## Picking one of the elemental crystals by its bulk modulus

We look for a bulk modulus of 388.52 GPa, within 10.00 GPa, among 13 elemental crystals. The bulk modulus is calculated with SevenNet-0 in SevenNet, one candidate at a time.

The table below lists the mean nearest-neighbour distance for every candidate, taken from earlier calculations.

```
candidate  structure  mean nearest-neighbour distance (Å)
Fe               fcc                                2.471
Ti               bcc                                2.816
Al          P6_3/mmc                                2.851
Sn             Pm-3m                                3.091
Mn               fcc                                2.481
Na               bcc                                3.641
Al               fcc                                2.855
K                bcc                                4.617
C            diamond                                1.546
Mo               bcc                                2.743
Ru               fcc                                2.702
Te             Pm-3m                                3.199
Fe               hcp                                2.411
```

Earlier results for elemental crystals link the two properties the opposite way: a larger mean nearest-neighbour distance mostly comes with a lower bulk modulus. This holds for elemental crystals, and we use it to guide the choice.

We begin with Te and get 49.06 GPa.

That is too low. So next we pick a crystal with a smaller mean nearest-neighbour distance: C, at 1.546 Å. It gives 391.80 GPa.

It meets the target within the tolerance. We have found our crystal.